### Searching crystals that contain calcium for a target density of states near the Fermi level

Using r2SCAN in GPAW, candidates from 11 crystals that contain calcium are calculated one after the other until one has a density of states near the Fermi level within 0.020 states/eV per atom of 0.109 states/eV per atom.

Known mean nearest-neighbour distances of the candidates, taken from earlier calculations:

| candidate | mean nearest-neighbour distance (Å) |
|---|---|
| CaSn2Sb2 (P-3m1) | 3.0745 |
| CaBe2Ge2 (P4/nmm) | 2.4897 |
| CaCu4As2 (R-3m) | 2.5253 |
| KCaNbWO6 (F-43m) | 2.1278 |
| CaPd2 (cubic Laves) | 2.8736 |
| CaCd (CsCl type) | 3.3045 |
| Ca7La (P-6m2) | 3.8897 |
| CaSi (Cmcm) | 2.7680 |
| CaP6 (Pm-3m) | 2.3282 |
| CaHg2 (P6/mmm) | 3.0297 |
| CaCu5 (P6/mmm) | 2.5563 |

For crystals that contain calcium, past results show a larger mean nearest-neighbour distance usually together with a higher density of states near the Fermi level. Candidates are picked accordingly.

For CaPd2, the first candidate, the calculated density of states near the Fermi level is 0.489 states/eV per atom. With the value too high, CaBe2Ge2 comes next for its smaller mean nearest-neighbour distance of 2.4897 Å, and it gives 0.122 states/eV per atom. That matches the target within tolerance, and the search ends with this crystal.